Goal: find the strain along [0001] under uniaxial stress at which ScAl2BiO6 (R3) has an electronic permittivity of 5.213 (±0.005). All runs used PBE in VASP 6.6.1. Runs are only available at -1.6, -0.8, 0, +0.8 and +1.6 %.

A first run at 0 % gives 5.241. Too high, but one run can't show which way to move. A second run at +1.6 %: 5.195.

The last two runs, joined by a straight line, put the target near +0.97 %. The closest available, +0.8 %, gives 5.216. That meets the target of 5.213 within the tolerance, so no further runs are needed.